We ask at which biaxial strain in the (110) plane the strain normal to the plane of W3MoSi7Ge (I4mm) reaches -0.766 %, within 0.200 %, and answer this with calculations using PBE in Quantum ESPRESSO 7.5. We restrict the runs to -3, -1.5, +1.5 and +3 %, and no intermediate settings are computed.

A first run at -3 % returns 1.682 %. The value so far is too high. Since a crystal that is stretched in a plane usually gets thinner across it, the search moves to -1.5 %, which gives 0.787 %. A straight line through the last two runs reaches the target at about +1.1 %. The nearest available setting is +1.5 %, and it gives -0.744 %. With this result inside the tolerance, the search concludes.